Matching a target Fermi velocity within crystals of space group Cmmm

Goal: among 13 crystals of space group Cmmm, one with a Fermi velocity of 4.943 ×10⁵ m/s, within 0.100 ×10⁵ m/s. Candidates run one by one with PBE in CP2K. The input structures are PBEsol relaxed structures. The candidates, with mean atomic mass as already known:

| candidate | mean atomic mass (u) |
|---|---|
| NbRu | 97 |
| TiW | 116 |
| Cu3Ir | 96 |
| CoCu3 | 62 |
| NbFe | 74 |
| ZrTa | 136 |
| NbW | 138 |
| CrW | 118 |
| VW | 117 |
| FeCo | 57 |
| TiNb | 70 |
| VMo3 | 85 |
| Cu3Ru | 73 |

In earlier results for crystals of space group Cmmm, the Fermi velocity is mostly higher when the mean atomic mass is higher. This is used to pick candidates. Run 1 is NbW, with Fermi velocity at 7.942 ×10⁵ m/s. This is too high, so a crystal with a lower mean atomic mass is taken next: Cu3Ru, whose mean atomic mass is 73 u. It gives 4.966 ×10⁵ m/s. This crystal meets the target of 4.943 ×10⁵ m/s within tolerance. Search ends.